# Matching a target minimum direct gap within a set of crystals of three elements

Suppose we need a crystal with a minimum direct gap of 7.055 eV, within 0.200 eV, and we have 10 crystals of three elements to choose from. The minimum direct gap is calculated with GLLB-SC in GPAW 26.7.0, one candidate at a time. For these calculations we started from crystal structures that had been relaxed with r2SCAN. Before calculating anything, we collect the known mean atomic mass of every candidate in a table.

| candidate | mean atomic mass (u) |
|---|---|
| PbTiO3 (I4/m) | 60.6 |
| AlInP2 (P3m1) | 50.9 |
| BeHg2S3 (Imm2) | 84.4 |
| ZrSi3O8 (Fmm2) | 25.3 |
| SrCu2O2 (I4_1/amd) | 49.3 |
| Ga2InP3 (P3m1) | 57.9 |
| BaSbH (R3m) | 86.7 |
| Ca2OF2 (Cmmm) | 26.8 |
| Sc2TeS2 (Immm) | 56.3 |
| NaNbO3 (R-3) | 32.8 |

To choose among the candidates, we rely on earlier results for crystals of three elements. In those, a higher mean atomic mass has mostly been accompanied by a smaller minimum direct gap.

Our first choice is NaNbO3. Its minimum direct gap turns out to be 6.762 eV. Since the result is too low, the next candidate should have a lower mean atomic mass. Ca2OF2, at 26.8 u, gives 7.019 eV. With this result we have found the crystal we were after, and no further calculations are needed. In total, the search for 7.055 eV took two runs.